**A search among crystals of four elements for a given effective electron mass**

The task is to find, among 12 crystals of four elements, a crystal with an effective electron mass of 0.50 mₑ, within 0.03 mₑ. Candidates are calculated one at a time with PBEsol in VASP.

The minimum direct gap of each candidate is known from earlier calculations and is listed below.

```
candidate            minimum direct gap (eV)
Zn3Cd2HgS6 (P3m1)                       0.68
SrMg2AsP (P3m1)                         1.85
ZnCd2HgS4 (P-4m2)                       0.66
Sr3Zr2SnO9 (P4/mmm)                     3.28
BaTi2PbO6 (Pm)                          1.97
NaHf2SbO6 (I-42m)                       1.83
ZnCdSi2As4 (I-4)                        0.82
CuAgBrCl (P3m1)                         0.32
Al3Ga2SbAs4 (I-4m2)                     0.84
BeAl2SiN4 (I-42m)                       3.27
LaCN2Cl (P2_1/m)                        3.62
Na4ZnAsP (R3m)                          0.82
```

As a guide, earlier data on crystals of four elements show that the effective electron mass is mostly larger for those whose minimum direct gap is larger. The search starts with Na4ZnAsP, which gives 0.17 mₑ. Too low. Moving to a larger minimum direct gap, the next candidate is NaHf2SbO6 (1.83 eV), with a result of 0.48 mₑ. This matches the target within the tolerance, so this crystal is the one sought.